Which strain along [111] under uniaxial stress gives BAs (zinc blende) a minimum direct gap of 2.903 eV, within 0.030 eV? Runs with PBE+D3 in CP2K 2026.2 settle it. The available settings are 0, +1.2, +2.4 and +3.6 %, and no others.

A first calculation at 0 % yields 3.324 eV. The first run used an end setting of the range and its result was too high, so only settings on one side remain. The next is +1.2 %, which gives 3.123 eV.

From a straight line through the last two points, the target lies at about +2.5 %. At +2.4 %, the nearest available setting, the run gives 2.888 eV. The result is close enough to 2.903 eV, and the search ends here.